Which of 12 crystals that contain tin has a transverse speed of sound of 1.69 km/s, within 0.07 km/s? We calculate the transverse speed of sound one candidate at a time with PET-OMAD-S in UPET.

For all candidates, the mean atomic mass is known in advance:

```
candidate    structure  mean atomic mass (u)
Cd2Sn2TeSe3     P4/mmm                   103
InAuSn2           P4mm                   137
SiGe4Sn          I-4m2                    73
SrSn              Cmcm                   103
Sn2Pb2Se3S      I4/mmm                   115
SnPb2Se3         P-3m1                   128
Sc3SnB           Pm-3m                    53
Li2CuSn          F-43m                    49
HfAgSn           P-62m                   135
Si2GeSn           Fmm2                    62
ZrSnS4            Imma                    56
WSiSn               Cm                   110
```

Since earlier results for crystals that contain tin mostly pair a higher mean atomic mass with a lower transverse speed of sound, we choose candidates accordingly.

The first result, for WSiSn, is 3.24 km/s. The value is above the target. The next candidate should have a higher mean atomic mass. InAuSn2 has 137 u, and it gives 0.78 km/s. Fitting a straight line to the last two results gives a mean atomic mass near 127 u. Running SnPb2Se3, at 128 u, yields 1.70 km/s. That matches the target of 1.69 km/s, so this is the crystal sought.